**Finding a crystal with a wanted surface energy among films that contain indium**

Which of these 10 films that contain indium reaches a surface energy of 0.51 J/m², to within 0.01 J/m²? To find out, we run MACE-MPA-0 calculations in MACE 0.3.16, one crystal after another. For reference, the candidates and their mean nearest-neighbour distances from earlier calculations are:

```
candidate           crystal structure    film  mean nearest-neighbour distance (Å)
InAlSb2(11-20)                   P3m1   6.7 Å                                2.711
GaIn2As2P(11-20)                 P3m1   6.2 Å                                2.508
In2CuAgTe2Se2(100)                 C2  15.2 Å                                2.570
InSb(10-10)                  wurtzite   4.0 Å                                2.858
In3SbAsP(11-20)                  P3m1   4.4 Å                                2.605
AlInHgO4(11-20)                   R3m   8.4 Å                                1.949
InP(110)                  zinc blende   6.2 Å                                2.541
AlGaIn2Sb4(11-20)                P3m1   8.9 Å                                2.731
In3AsP2(11-20)                   P3m1   8.4 Å                                2.559
GaIn2SbAs2(100)                  Imm2   8.6 Å                                2.577
```

Previous results for films that contain indium show surface energy mostly decreasing as mean nearest-neighbour distance increases, so the candidates are chosen with that in mind.

Our first calculation is for In3SbAsP(11-20), with a result of 0.36 J/m².

Since we fell short, the next choice is GaIn2As2P(11-20), with a smaller mean nearest-neighbour distance of 2.508 Å. Its result is 0.52 J/m².

That meets the target: GaIn2As2P(11-20) gives 0.52 J/m². The search took two runs.